### Finding the wanted minimum direct gap among crystals of space group Cm

Which of 11 crystals of space group Cm has a minimum direct gap of 3.3 eV, to within 0.1 eV? I answer it with PBE in GPAW, one candidate after another.

The volume per atom of each candidate is known from earlier calculations and appears in the table below.

```
candidate	volume per atom (Å³)
YAl2GaN4	12.9
Rb2Na2Se3S3	29.4
Al2GaSbAs2	25.7
Cd6Se5S	28.9
Ge2SnTe2Se	28.0
K2Na3Ag3Se4	28.9
LiSbSe2	24.4
HfTiSi8C10	11.3
Al3Ga3SbAs5	24.8
Mg2SiGeO6	10.0
InAlN2	13.2
```

Among crystals of space group Cm, a larger volume per atom mostly goes with a smaller minimum direct gap, according to earlier results. That guides which candidate I try.

The first candidate is HfTiSi8C10, with a minimum direct gap of 1.0 eV.

Since the result lies below the target, I pick Mg2SiGeO6, whose volume per atom is smaller at 10.0 Å³. It gives 3.2 eV.

That is within the tolerance, so this is the crystal the search was for.